The band gap of MoS2 (P6_3/mmc) is to be brought to 0.489 eV, within 0.020 eV, by adjusting the biaxial strain in the (0001) plane. All runs use PBE in FLEUR MaX-R8.1. The geometries were not optimised in these runs but taken from relaxations performed with PBE+D3(BJ). The runs were restricted to -3, -1.5, 0, +1.5 and +3 %, and no other settings can be evaluated.

A first calculation is made at +1.5 %, with the result 0.732 eV.

This is too high. As a single run does not show which direction to take, a second run is made at +3 %. It gives 0.491 eV. With this result inside the tolerance, the search stops.